Calculations with r2SCAN+rVV10 in VASP 6.6.1 locate the biaxial strain in the (0001) plane at which the band gap of ZrCdB2O6 (R-3) comes to 4.187 eV, accepting a deviation of 0.030 eV. All crystal structures are relaxed beforehand with PBE. We compute this quantity only at -1, 0, +1 and +2 %.

Starting at 0 %, we obtain a value of 4.376 eV. Being too high, this result needs a second run to indicate the direction. At +2 %, we obtain 4.141 eV.

Since the results at 0 % and +2 % bracket the target, we choose +1 %, between them, and obtain 4.272 eV. The neighbouring settings +1 % and +2 % bracket the target of 4.187 eV, yet both results lie outside the tolerance. Setting +2 % comes closest at 4.141 eV. Linear interpolation between the two places the target near +1.6 %.

We summarize all of these runs below, in the order in which they were made.

| strain (%) | band gap (eV) |
|---|---|
| 0 | 4.376 |
| 2 | 4.141 |
| 1 | 4.272 |